# Setting the volume per atom of Al2GaP3 (C222) by variation of biaxial strain in the (010) plane

The aim was to find the biaxial strain in the (010) plane at which the volume per atom of Al2GaP3 (C222) reached 19.491 Å³, within 0.030 Å³. This was determined by calculations with PET-MAD-S 1.6+D3(BJ) in UPET 0.3.1. Only the settings -3, -2, -1 and 0 % were accessible to the calculations.

The first run, at 0 %, gave 20.149 Å³.

The current value was too high, and because stretching a crystal usually gives it more volume, the search turned to the side this implied. At −1 % the result was 19.940 Å³.

From a linear estimate based on the last two runs, the target was expected at about −3.1 %. The next run, at −3 %, gave 19.499 Å³.

As this was within the tolerance, the search stopped at that point.